Among 16 crystals that contain hafnium, a crystal with a maximum zone-centre phonon frequency without LO shift of 197.0 cm⁻¹ (tolerance 20.0 cm⁻¹) is sought. Candidates are calculated one after the other with optB88-vdW using CP2K.

The following table gives the mean atomic mass, already known, for every candidate.

\begin{tabular}{lrr}
\hline
candidate & structure & mean atomic mass (u) \\
\hline
HfSiO4 & Cmmm & 45.1 \\
ZrHfO4 & P-4m2 & 55.6 \\
HfSnSe2S2 & P3m1 & 86.5 \\
Hf3Te5Se & R3 & 139.2 \\
HfPtS4 & P2/m & 83.6 \\
ZrHfSe3S & P3m1 & 89.8 \\
Hf2Rh & I4/mcm & 153.3 \\
HfSiGe & Fdd2 & 93.1 \\
HfSi & Cmmm & 103.3 \\
HfZnCu2S4 & I-42m & 62.4 \\
HfSnS4 & P2/m & 70.9 \\
HfWN2 & P-6m2 & 97.6 \\
Sr2HfO4 & I4/mmm & 59.7 \\
HfNiSn & half-Heusler & 118.6 \\
HfTeS & P3m1 & 112.7 \\
ZrHfSe4 & P-3m1 & 97.6 \\
\hline
\end{tabular}

For crystals that contain hafnium, a lower maximum zone-centre phonon frequency without LO shift has mostly been found together with a higher mean atomic mass in earlier results, and candidates are chosen on this basis.

Starting with ZrHfSe4, the result is 254.4 cm⁻¹. As the value lies above the target, HfSi is selected, having a higher mean atomic mass of 103.3 u. It gives 313.0 cm⁻¹. For HfSi, the rule of thumb fails, as the result departs from the target. Other factors besides the mean atomic mass must play a part, and the search proceeds. As the value lies above the target, HfNiSn is selected, having a higher mean atomic mass of 118.6 u. It gives 202.3 cm⁻¹. The target, 197.0 cm⁻¹, is met by this crystal, which is therefore the one sought.